Which of 13 crystals that contain barium has a bulk modulus of 33.0 GPa, to within 6.0 GPa? The bulk modulus is calculated with PBEsol in Quantum ESPRESSO, one candidate at a time.

For each candidate the mean nearest-neighbour distance has been calculated before, and the values are listed in the table.

| candidate | mean nearest-neighbour distance (Å) |
|---|---|
| Ba2HN (R-3m) | 2.7983 |
| BaRh2P2 (I4/mmm) | 2.5368 |
| Ba2PCl (R-3m) | 3.1934 |
| BaSrSi (half-Heusler) | 3.3443 |
| BaSrNbAlO6 (F-43m) | 2.1138 |
| BaAgAs (P-6m2) | 2.9007 |
| BaGaGeH (P3m1) | 2.1418 |
| Ba2SrAl3Ge3H3 (R3) | 2.1378 |
| BaTiO3 (R3m) | 2.0582 |
| BaNb2PbO6 (Fm-3m) | 2.1978 |
| Ba2NbAlO6 (Fm-3m) | 2.1422 |
| BaIrO3 (cubic perovskite) | 2.1723 |
| BaSrZr2O6 (Pmm2) | 2.2058 |

Earlier results for crystals that contain barium show that those with a larger mean nearest-neighbour distance mostly have a lower bulk modulus. We use this to guide the choice. Take BaGaGeH first. Its calculated bulk modulus is 48.9 GPa. The result is above the target. The next candidate should have a larger mean nearest-neighbour distance, and BaSrZr2O6, at 2.2058 Å, gives 154.7 GPa. With BaSrZr2O6 the value has moved the wrong way, which shows that the mean nearest-neighbour distance is not the only factor. We carry on with the search. To bring the value down, we move to BaAgAs, whose mean nearest-neighbour distance of 2.9007 Å is larger. Its result is 52.9 GPa. Too high, so a larger mean nearest-neighbour distance is wanted. We take Ba2PCl (3.1934 Å), which yields 30.9 GPa. That matches the target of 33.0 GPa, so this crystal is the one sought.